## Target density within crystals of space group C2/m

The search covers 11 crystals of space group C2/m. Its aim is a density of 5.639 g/cm³, within 0.200 g/cm³. Each step is one calculation with LDA in CP2K.

The candidates and their known mean atomic masses are listed below.

| candidate | mean atomic mass (u) |
|---|---|
| Al6Ga | 33 |
| Y2Sc3InN6 | 43 |
| Ge3Sb2Te3Se3 | 98 |
| InBiSe3 | 112 |
| Sc6GaInN8 | 35 |
| Ti2SiGe | 49 |
| Mg2Zn2SiGeS8 | 38 |
| Ca2Mg4Te3S3 | 55 |
| CaMg2Hg3O6 | 66 |
| GeSnBi4Te8 | 146 |
| ScAlCu2O4 | 33 |

The choice of candidate follows a rule for crystals of space group C2/m. In earlier results, a higher mean atomic mass mostly came with a higher density.

1. The first candidate is GeSnBi4Te8. Its density comes out as 7.664 g/cm³.
2. The target is lower. Hence Ge3Sb2Te3Se3 is tried, whose mean atomic mass is lower at 98 u. Its value is 6.259 g/cm³.
3. The last two results, joined by a straight line, suggest a mean atomic mass of about 77 u. Among those left, CaMg2Hg3O6 (66 u) is closest, and it gives 7.728 g/cm³.
4. The calculation for CaMg2Hg3O6 did not bring the target closer. Clearly the mean atomic mass does not decide alone. The search continues. To come down, the search turns to a lower mean atomic mass: Al6Ga (mean atomic mass 33 u) yields 3.479 g/cm³.
5. The linear estimate from the last two results is a mean atomic mass of roughly 50 u. Ti2SiGe, with 49 u, is the closest of those left, and its result is 5.615 g/cm³.

The target of 5.639 g/cm³ is met by Ti2SiGe, with 5.615 g/cm³. The search used five runs.